Which of 13 crystals that contain indium has a band gap of 1.3 eV, within 0.1 eV? We calculated the band gap with PBE in VASP, one candidate at a time. Prior to these calculations, the geometries were relaxed with PBEsol.

The following table gives the known mean atomic mass of each candidate.

\begin{tabular}{lrr}
\hline
candidate & structure & mean atomic mass (u) \\
\hline
Sc2AlInN4 & R-3m & 36.0 \\
Al3In2As5 & Imm2 & 68.5 \\
Ti2InN3 & P-3m1 & 42.1 \\
InFeCuMo & P4mm & 82.5 \\
In2AuSn2 & Aea2 & 132.8 \\
In2AuCl3 & P-3m1 & 88.8 \\
TaIn2Ni & I4/mmm & 117.3 \\
Mg2In3As3 & P4mm & 77.2 \\
Y2ScInN4 & C2/m & 49.2 \\
In6AsP5 & P3m1 & 76.6 \\
Al2GaInN4 & P4/mmm & 36.8 \\
AlInO3 & C2/m & 38.0 \\
InBSbAs & R3m & 80.6 \\
\hline
\end{tabular}

Among crystals that contain indium, a higher mean atomic mass has mostly been found together with a smaller band gap in earlier results, and the selection of candidates was guided accordingly.

For InFeCuMo, the first candidate, the calculation yields 0.0 eV.

With the value below the target, the search moved to Al2GaInN4, a crystal with a lower mean atomic mass (36.8 u), which gives 1.2 eV.

With the tolerance met, this crystal is identified as the one sought.